Crystals of space group R-3m that contain selenium: selection by band gap

Which of 11 crystals of space group R-3m that contain selenium has a band gap of 0.27 eV, within 0.03 eV? Candidates are run in turn with PBEsol in ABINIT. Table of volumes per atom for all candidates, taken from earlier calculations:

\begin{tabular}{lr}
\hline
candidate & volume per atom (Å³) \\
\hline
MgPbSe2 & 24.359 \\
NaYSe2 & 25.003 \\
MgCdSe2 & 21.372 \\
MgZnSe2 & 19.320 \\
Pb2SeS & 27.052 \\
GeSb2Te2Se2 & 26.005 \\
CdSnSe2 & 24.345 \\
CdPbSe2 & 25.222 \\
SnPbSe2 & 27.354 \\
LiCoSe2 & 16.343 \\
GeBi2Te2Se2 & 27.468 \\
\hline
\end{tabular}

The choice of candidates follows a trend seen earlier for crystals of space group R-3m that contain selenium. Where the volume per atom is larger, the band gap is mostly smaller.

The search begins with NaYSe2, for which the result is 1.72 eV.

This is too high, so a crystal with a larger volume per atom is next: GeBi2Te2Se2, with 27.468 Å³. It gives 0.00 eV.

A straight line through the last two results puts the target at a volume per atom of about 27.081 Å³. Of the remaining candidates, Pb2SeS (27.052 Å³) is nearest. It gives 0.18 eV.

The result is too low. GeSb2Te2Se2, with a smaller volume per atom (26.005 Å³), follows and gives 0.00 eV.

The value for GeSb2Te2Se2 went the wrong way, which shows that volume per atom is not all that counts. The search proceeds. Since the result is below target, CdPbSe2 is chosen for its smaller volume per atom of 25.222 Å³. It gives 0.28 eV.

This crystal meets the target, and no further candidates need to be checked.